Picking out one of the crystals of space group I4mm with a given Debye temperature

Which of these 13 crystals of space group I4mm has a Debye temperature of 341.73 K, give or take 20.00 K? We go through them one by one, computing the Debye temperature with PET-OMat-S in UPET 0.3.1. To start with, this is the mean nearest-neighbour distance of each candidate from earlier calculations:

```
candidate,mean nearest-neighbour distance (Å)
Ta3NbGe4Bi2Sb2,2.799
YVAl6,2.767
Pt3W4,2.747
Zr2NbCN2,2.248
TaNb3Ge4Bi2Sb2,2.798
ZrTi2CN2,2.122
ZrTi3NbN5,2.118
YNbPd,2.890
VAlMo,2.644
Fe2Ni2Pt,2.530
BaFe2AsP,2.462
TiTaNb5N7,2.176
Cs2NiBrCl5,2.595
```

Among earlier results for crystals of space group I4mm, those with a larger mean nearest-neighbour distance mostly have a lower Debye temperature, so that is what guides the choice here.

First up is Pt3W4, which gives 239.86 K. Since that is too low, Cs2NiBrCl5, with a smaller mean nearest-neighbour distance of 2.595 Å, is next. Result: 117.21 K. For Cs2NiBrCl5 the rule of thumb fails, and the result drifts away from the target. So the mean nearest-neighbour distance isn't everything, and we carry on. We're below the target, so we pick Zr2NbCN2, whose mean nearest-neighbour distance of 2.248 Å is smaller. That gives 644.92 K. A straight line through the last two results puts the target at a mean nearest-neighbour distance of about 2.447 Å. Among the candidates left, BaFe2AsP comes nearest with 2.462 Å, and it gives 331.91 K. So this is the crystal we were looking for.